Finding the pressure that gives Na2S (P6_3/mmc) its target band gap

This memo tracks a search: for Na2S (P6_3/mmc), what pressure brings the band gap to 2.734 eV within 0.030 eV? Each run uses r2SCAN in GPAW. Structural relaxation was done separately and earlier, with PBE. We can run the calculations at 0, 2, 4 and 8 GPa and at no other settings.

At 0 GPa, the first result is 2.375 eV.

The starting run used an end-of-range setting, and the result undershot. Only one side is left to try, so 2 GPa comes next, with a result of 2.564 eV.

A straight line through the last two runs reaches the target at about 3.8 GPa. The nearest available setting is 4 GPa, which gives 2.735 eV.

That is inside the tolerance, so the search stops here after three runs.